We set out to find which of 12 crystals that contain rubidium has a bulk modulus of 45 GPa, within 2 GPa, calculating the bulk modulus with PBE in Quantum ESPRESSO for one candidate at a time. Previous calculations provide the formation energy for all candidates, which are summarised in the table that follows.

\begin{tabular}{lr}
\hline
candidate & formation energy (eV/atom) \\
\hline
CsRbNa2H4O4 (Cm) & -1.25 \\
CsRbSnCl6 (F-43m) & -1.55 \\
Rb2IBr (P4/mmm) & -1.67 \\
RbKCd2F6 (Fm-3m) & -2.43 \\
RbSrCl3 (Cmcm) & -2.34 \\
Cs2Rb2PCl (R-3m) & -0.77 \\
RbKMg2F6 (Fm-3m) & -3.26 \\
Cs2Rb2PBr (R-3m) & -0.74 \\
RbKCa2F6 (Fm-3m) & -3.45 \\
Rb4Br3Cl (Pm-3m) & -1.88 \\
Rb2S (antifluorite) & -1.02 \\
Rb8Se3S (Pm-3m) & -1.05 \\
\hline
\end{tabular}

Within crystals that contain rubidium, earlier results show the formation energy and the bulk modulus moving in opposite directions for the most part, with a higher formation energy mostly meaning a lower bulk modulus, and this informed the order of the search. We began with Cs2Rb2PBr and obtained a bulk modulus of 8 GPa. As that fell short of the target, RbKCd2F6 followed, a crystal with a lower formation energy (-2.43 eV/atom), and it gave 55 GPa. A linear estimate from the latest two points places the target at a formation energy of about -2.07 eV/atom, and Rb4Br3Cl, whose formation energy of -1.88 eV/atom is closest among those left, gave 12 GPa. From a linear estimate based on the last two results we expected the target near a formation energy of -2.30 eV/atom, so we took RbSrCl3, the closest remaining candidate at -2.34 eV/atom, and obtained 18 GPa. After four runs, the search closes without finding the crystal it was looking for. The rule behind the search, applied to the results so far, calls for a formation energy between -2.43 eV/atom and -2.34 eV/atom, but no candidate that remains untried lies within those bounds. Of the crystals computed, RbKCd2F6 came closest, with 55 GPa.